# Selection from crystals that contain tantalum by formation energy

Here the question is which of 14 crystals that contain tantalum reaches a formation energy of -2.0622 eV/atom within 0.1000 eV/atom, answered by calculating one candidate at a time with SCAN in VASP. From earlier calculations, the mean nearest-neighbour distance is already known for every candidate. These values are collected below.

```json
[
  {"candidate": "TaSiC2", "structure": "P3m1", "mean nearest-neighbour distance (Å)": 1.955},
  {"candidate": "Ta2MoO8", "structure": "Cmm2", "mean nearest-neighbour distance (Å)": 1.855},
  {"candidate": "TiTaC", "structure": "P-3m1", "mean nearest-neighbour distance (Å)": 2.154},
  {"candidate": "TaCu", "structure": "WC type", "mean nearest-neighbour distance (Å)": 2.740},
  {"candidate": "TaCo6W", "structure": "P-6m2", "mean nearest-neighbour distance (Å)": 2.450},
  {"candidate": "LiTaNbHO6", "structure": "R3", "mean nearest-neighbour distance (Å)": 1.748},
  {"candidate": "ZrTaSi", "structure": "P4/nmm", "mean nearest-neighbour distance (Å)": 2.734},
  {"candidate": "Ta4W5", "structure": "P-3m1", "mean nearest-neighbour distance (Å)": 2.715},
  {"candidate": "TaZnO3", "structure": "cubic perovskite", "mean nearest-neighbour distance (Å)": 2.139},
  {"candidate": "LiTaNbAgO6", "structure": "R3", "mean nearest-neighbour distance (Å)": 1.977},
  {"candidate": "TiTaN2", "structure": "Imm2", "mean nearest-neighbour distance (Å)": 2.179},
  {"candidate": "Ta4CN3", "structure": "Pm-3m", "mean nearest-neighbour distance (Å)": 2.200},
  {"candidate": "TiTaC2", "structure": "P-6m2", "mean nearest-neighbour distance (Å)": 2.163},
  {"candidate": "TaC", "structure": "WC type", "mean nearest-neighbour distance (Å)": 2.258}
]
```

For crystals that contain tantalum, earlier results indicate that the formation energy is mostly higher where the mean nearest-neighbour distance is larger. This relation was used to choose candidates.

To begin, Ta4W5 is taken, giving a formation energy of -0.1150 eV/atom. As the value is above the target, TaZnO3 is chosen next for its smaller mean nearest-neighbour distance of 2.139 Å, and it gives -2.0677 eV/atom. This matches -2.0622 eV/atom within the tolerance, and the search ends with this crystal.